The aim is to find the pressure at which the lattice parameter a of Ti4AlCoN2 (P-6m2) equals 2.907 Å to within 0.001 Å. Calculations were performed with PET-OMAD-S in UPET. The computed settings are restricted to 0, 1.5, 3 and 4.5 GPa.

Starting at 0 GPa, the calculation gives 2.923 Å. The value obtained so far is too high, and pressure usually shortens the lattice parameters. The search therefore moved to 1.5 GPa, where the result is 2.914 Å.

A straight line through the last two runs reaches the target at about 2.7 GPa. The nearest available setting is 3 GPa, which gives 2.906 Å. With this result inside the tolerance, the search is complete. It required three runs.

The runs described above are listed below in the order in which they were performed.

```
pressure (GPa)  a (Å)
0               2.923
1.5             2.914
3               2.906
```